At what pressure does the lattice parameter b of PtSi (Pnma) come to 3.611 Å, within a tolerance of 0.006 Å? Calculations with r2SCAN in VASP are used to find out. Calculations for this entry are available only at 0, 5, 10 and 20 GPa.

The search begins at 5 GPa, where the result is 3.581 Å. The value so far is too low, and since pressure usually shortens the lattice parameters, the next setting to try is 0 GPa, which gives 3.614 Å. With this the result falls inside the tolerance, so no further runs are needed. Between the runs, the value should pass through exactly 3.611 Å at about 0.45 GPa.